Which share of Ga replaced by In gives GaS (R-3m) a lattice parameter a of 6.271 Å, to a tolerance of 0.030 Å? Runs with MACE-MPA-0+D3(BJ) in MACE 0.3.16 settle the question. Results can be obtained at 0, 25, 50, 75 and 100 % and at no other setting.

The first calculation, at 0 %, yields 6.208 Å. The search began at the end of the range. That first value was too low. So the remaining settings all lie on one side. Next comes 50 %, which gives 6.481 Å. The results at 0 % and 50 % lie on either side of the target. A run at the intermediate setting 25 % gives 6.369 Å. No available setting meets the target. Settings 0 % and 25 % are adjacent and bracket 6.271 Å, yet both miss it by more than the tolerance. The nearer result, 6.208 Å, comes from 0 %, and a straight line between the two results crosses the target at roughly 10 %.